Tuning the density of Hg3Te2S (P3m1) by share of Hg replaced by Zn

Find the share of Hg replaced by Zn at which Hg3Te2S (P3m1) has a density of 7.66 g/cm³, within 0.08 g/cm³. The runs use r2SCAN in VASP 6.6.1. We may compute the crystal at 0, 11.1, 44.4, 77.8 and 100 % and at no other setting.

The first run, at 77.8 %, gives 5.91 g/cm³.

This is too low, and one run cannot show which way to go, so a second run is made at 11.1 %. It gives 7.41 g/cm³.

The last step went the right way but not far enough, so the next run is at 0 %, further on. It gives 7.61 g/cm³.

The result meets the target 7.66 g/cm³ within the tolerance, so no further run is needed.